Search over biaxial strain in the (0001) plane for the density of LiBiO3 (R-3c)

At which biaxial strain in the (0001) plane does the density of LiBiO3 (R-3c) reach 7.47 g/cm³, within 0.01 g/cm³? Calculations with PBEsol in VASP 6.6.1 answer this. Values are available at -3, -2, -1 and 0 %. Other settings have no entries.

We start at 0 %. This gives 7.31 g/cm³. The value so far is too low. Since stretching a crystal usually lowers its density, the next run uses -1 %. It gives 7.39 g/cm³. By a straight line through the last two points, the target lies at about -2.0 %. Nearest setting: -2 %. Result: 7.46 g/cm³. This matches the target of 7.47 g/cm³ within the tolerance. The search stops after three runs.